# Finding a crystal with a wanted minimum direct gap among crystals that contain oxygen

The aim is to find, among 11 crystals that contain oxygen, a crystal whose minimum direct gap is 1.84 eV within 0.10 eV. Each candidate is calculated in turn with PBE+D3(BJ) in CP2K. The calculations start from structures already relaxed with r2SCAN.

Known for all candidates is the mean atomic mass, listed here:

| candidate | structure | mean atomic mass (u) |
|---|---|---|
| Sr2MgSn2O7 | P-42_1m | 46 |
| Sr2MgSi2O7 | P-42_1m | 31 |
| K2O | antifluorite | 31 |
| Na2BiSbO6 | R3 | 47 |
| Sr2MgGe2O7 | P-42_1m | 38 |
| SiO2 | P6_222 | 20 |
| Mg2Ge3O8 | C2/m | 30 |
| Si2N2O | Cmc2_1 | 20 |
| Ca4P2O | I4/mmm | 34 |
| Sr2MgPb2O7 | P-42_1m | 60 |
| GeO2 | Pccn | 35 |

The choice rests on earlier results for crystals that contain oxygen, in which a higher mean atomic mass mostly comes with a smaller minimum direct gap. The search starts with K2O, which gives 2.43 eV. The result is too high. Next is GeO2, whose mean atomic mass is higher at 35 u, and it gives 3.30 eV. Contrary to the rule of thumb, GeO2 lands further from the target. Mean atomic mass alone does not decide the outcome, and the search continues. Since the value is too high, Sr2MgSn2O7 follows, with its higher mean atomic mass of 46 u. The result is 2.54 eV. A straight line through the last two results puts the target at a mean atomic mass of about 56 u. Of those left, Sr2MgPb2O7 comes nearest (60 u), and it gives 1.56 eV. The value falls short, so the next candidate has a lower mean atomic mass: Na2BiSbO6 (47 u), giving 1.81 eV. Its result matches the target of 1.84 eV within the tolerance, and the search stops after five runs.